Among 15 crystals that contain bromine, one with a transverse speed of sound of 1.417 km/s, within 0.040 km/s, was sought. Each candidate was calculated in turn with PET-OMAD-S in UPET 0.3.1. The candidates, with their mean atomic mass as already known:

| candidate | structure | mean atomic mass (u) |
|---|---|---|
| Na3AgBr4 | Pm-3m | 62 |
| Cs2AuPBr6 | P4/mmm | 97 |
| Na4BrCl3 | Pm-3m | 35 |
| CsRbGeI5Br | Imm2 | 112 |
| Mg4IBr7 | Cm | 65 |
| K2PdBr4 | P4/mmm | 72 |
| Rb2IBr | P4/mmm | 94 |
| CaBr2 | Pnnm | 67 |
| CsK3Br4 | Pm-3m | 71 |
| CsRb3Br4 | Pm-3m | 89 |
| Na3LiBr4 | Pm-3m | 49 |
| K2PtBr4 | P4/mmm | 85 |
| CsBr | CsCl type | 106 |
| RbHgBr3 | cubic perovskite | 105 |
| SrHBr | P4/nmm | 56 |

Previous results for crystals that contain bromine indicated that the transverse speed of sound mostly fell as the mean atomic mass rose, those with a higher mean atomic mass having a lower transverse speed of sound. The search followed this.

The first candidate was Na3AgBr4, with a transverse speed of sound of 1.759 km/s.

This was too high, so a crystal with a higher mean atomic mass came next: K2PtBr4, whose mean atomic mass was 85 u. It gave 1.264 km/s.

A linear estimate from the last two results pointed to a mean atomic mass of about 78 u. The nearest remaining candidate was K2PdBr4 (72 u), which gave 1.381 km/s.

This crystal met the target within the tolerance, so the search ended here.